For Cu3AsS4 (I-42m), we vary the share of Cu replaced by Ag until the mean nearest-neighbour distance matches 2.3196 Å within 0.0040 Å. All runs use r2SCAN in VASP 6.6.1. The available settings are limited to 0, 33.3, 66.7, 83.3 and 100 %.

A first run at 83.3 % gives a value of 2.3119 Å.

This is too low, and a single run does not show which way to go, so we add a run at 100 %. It gives 2.3311 Å. The target of 2.3196 Å falls between the results of the adjacent settings 83.3 % and 100 %. Both miss the tolerance, so the search finds no suitable setting. The best of the two is 83.3 %, which gives 2.3119 Å, and a straight line between the results meets the target at about 90 %.